### A crystal with a chosen shear modulus among crystals that contain gallium

Among 9 crystals that contain gallium, one with a shear modulus of 18 GPa is sought. The tolerance is 2 GPa. Candidates are calculated one after the other with MACE-MPA-0 in MACE 0.3.16. For each candidate, the formation energy is known from previous calculations. The table collects these values.

```
candidate     structure  formation energy (eV/atom)
Ga2In3Sb4As         R3m                       −0.12
Al2Ga2SbAs3          Pm                       −0.35
NbGaO4             Cmmm                       −2.38
Mn4AlGaB4          Cmmm                       −0.42
GaIn2BiSb2         Imm2                       −0.07
GaTlP2              R3m                       −0.07
BaCaGa8            Cmmm                       −0.41
Al4GaIn2As6P         Cm                       −0.40
Ga10SbAsP8           Pm                       −0.37
```

The candidates are crystals that contain gallium. For such crystals that contain gallium, earlier results link a higher formation energy with a lower shear modulus in most cases. The choice relies on this link.

First candidate: BaCaGa8. The calculation gives 21 GPa.

The result is too high. Next comes Al2Ga2SbAs3, with a higher formation energy of −0.35 eV/atom. Its value is 30 GPa.

With Al2Ga2SbAs3, the result drifted away from the target. So the formation energy is only a rough guide. The search goes on. Since the result is above the target, the next candidate has a higher formation energy. The choice is Ga2In3Sb4As (−0.12 eV/atom), which gives 20 GPa.

This is the crystal sought. The search is complete.